### Finding the biaxial strain in the (001) plane that gives Mn2AsP (Pmc2_1) a chosen mean nearest-neighbour distance

For Mn2AsP (Pmc2_1), we look for the biaxial strain in the (001) plane that gives a mean nearest-neighbour distance of 2.2990 Å (within 0.0004 Å). Calculations with PBE in VASP 6.6.1 will tell us. Keep in mind that we cannot pick any setting we like. Runs exist for -1.5, -0.75, 0, +0.75 and +1.5 % and nothing else.

The first run is at 0 %. It gives 2.3026 Å. We are too high at the moment. Recall that stretching a crystal usually moves its atoms apart. This points us to -0.75 %, which gives 2.3001 Å. The value improved but has not reached the target. We push on to -1.5 %. This gives 2.2980 Å. Neither -1.5 % nor -0.75 % works. They are neighbouring settings, and the target of 2.2990 Å lies between their results, but outside the tolerance of each. The best we can offer is -1.5 %, with 2.2980 Å. A straight line between the two points crosses the target at about -1.14 %.